## The band gap of KTaSO2 (P4/mmm) as a function of the pressure

We seek the pressure at which KTaSO2 (P4/mmm) has a band gap of 1.48 eV. A deviation of 0.01 eV is accepted. The band gap is calculated with G0W0@PBE, using ABINIT. Each structure had first been relaxed with a different method, PBE. Only the settings 0, 5, 10, 15 and 20 GPa can be computed. Values between them are not available.

At 0 GPa, the starting point, the value is 1.57 eV. The value from the first run is too high. That run used the outermost setting, so nothing lies further in that direction. We therefore turn to 10 GPa, and obtain 1.54 eV.

The last step went the right way, but not far enough. The next run is at 20 GPa, further on. It gives 1.48 eV. This is within the tolerance. No further run is needed.